# Search among crystals that contain germanium for a crystal with the wanted maximum zone-centre phonon frequency without LO shift

Which of these 12 crystals that contain germanium comes to a maximum zone-centre phonon frequency without LO shift of 553.6 cm⁻¹ within 20.0 cm⁻¹? Candidates are taken one at a time, with PET-OMat-S calculations in UPET 0.3.1.

Earlier calculations give the following values of mean nearest-neighbour distance for the candidates.

```
candidate	structure	mean nearest-neighbour distance (Å)
GeBi2Te2Se2	I-4m2	2.9401
Ti4GeSn2C	Pm	2.4230
Hf2SiGeO8	Pm	1.9175
Co5Ni3SiGe3	P3m1	2.3638
Ge2Sn5C3	R3m	2.3797
HfNbSiGe	Pmmm	2.6574
ZrSi2Ge3	P3m1	2.4588
Hf2NbGeO8	Pmm2	2.0083
ZrGeSnC	P3m1	2.2955
NiPd2PtGe2	P-6m2	2.5367
Si8GeSn3	Cm	2.4412
ZnCu2Ge	Heusler	2.6237
```

For crystals that contain germanium, earlier data show a lower maximum zone-centre phonon frequency without LO shift mostly accompanying a larger mean nearest-neighbour distance. That trend informs which candidate comes next.

First up is GeBi2Te2Se2, which gives 139.9 cm⁻¹. The value falls short, so we pick Ti4GeSn2C, with a smaller mean nearest-neighbour distance of 2.4230 Å. Result: 563.6 cm⁻¹. That matches the target of 553.6 cm⁻¹. Search closed after two runs.